At which share of Cd replaced by Zn does the transverse speed of sound of Cd4Te2SeS (Pmm2) come to 1.67 km/s, within 0.02 km/s? The question is addressed by calculations with MACE-MPA-0, carried out in MACE 0.3.16. Calculations are available only at 0, 25, 50, 75 and 100 %, so the question can be answered only for these settings.

At 50 %, the initial calculation yields 1.81 km/s.
Because the value exceeds the target and one run gives no direction, the next calculation is made at 75 %, with the result 1.97 km/s.
Drawing a straight line through the two most recent results puts the target near 28 %. The closest setting that can be used, 25 %, yields 1.72 km/s.
The direction of the last step was correct, but the target was not reached. Continuing to 0 % gives 1.60 km/s.
The target 1.67 km/s falls between the results for 0 % and 25 %, which are adjacent settings. Both miss the tolerance. Closest: 25 %, at 1.72 km/s. A straight line between the two results crosses the target near 15 %.